### Crystals that contain rubidium: selection of a candidate by minimum direct gap

This search examines 12 crystals that contain rubidium for a minimum direct gap of 2.0 eV, with a tolerance of 0.3 eV. Each candidate is calculated individually with HSE06@PBE, using GPAW. The calculations were performed on structures that had been relaxed with r2SCAN beforehand. The mean atomic mass of each candidate is already known and is listed below.

```
candidate                   mean atomic mass (u)
Rb3Sb (P6_3/mmc)                           94.54
RbPbBr3 (cubic perovskite)                106.48
Rb2Se (antifluorite)                       83.30
RbAsF6 (R-3)                               34.30
Rb2GeF6 (Fm-3m)                            39.73
RbGeI3 (R3m)                              107.76
Rb2IBrO6 (R3m)                             47.37
RbSn2P3O12 (R-3)                           33.77
CsRbSn2Br6 (P4/mmm)                        93.52
RbBrO3 (R3m)                               42.67
RbKSe3 (Cmc2_1)                            72.30
CsRbZrF6 (P-3m1)                           47.07
```

Since earlier results for crystals that contain rubidium show a smaller minimum direct gap mostly where the mean atomic mass is higher, the candidates are chosen with this in view. Starting with RbGeI3, one obtains a minimum direct gap of 1.2 eV. This is too low, so a crystal with a lower mean atomic mass is taken next. The choice is RbPbBr3, with a mean atomic mass of 106.48 u, and it gives 2.1 eV. This crystal therefore meets the target of 2.0 eV, and the search concludes after two runs.